Goal: the strain along [001] under uniaxial stress where ZrO2 (P2_1/c)'s volume per atom comes to 11.94 Å³, within 0.01 Å³. Calculations are done with rigid-ion Morse in LAMMPS 22 Jul 2025. We can run the calculation at -1, 0, +1 and +2 % only.

We begin at 0 % and get 11.80 Å³. The result is too low. Recall that stretching a crystal usually gives it more volume. We therefore try +2 % and get 11.94 Å³. That is close enough. The search took two runs.